The question is which strain along [001] under uniaxial stress brings the volume per atom of MoSiGe (I4mm) to 13.92 Å³, within 0.01 Å³. Calculations with LDA in VASP 6.6.1 answer it. The set of possible settings is limited to -1.5, -0.75, 0, +0.75 and +1.5 %.

Starting at 0 % yields 13.86 Å³. The value so far is too low. It is known that stretching a crystal usually gives it more volume. This points to +0.75 %. The run there gave 13.93 Å³. This is within the tolerance. The search ends.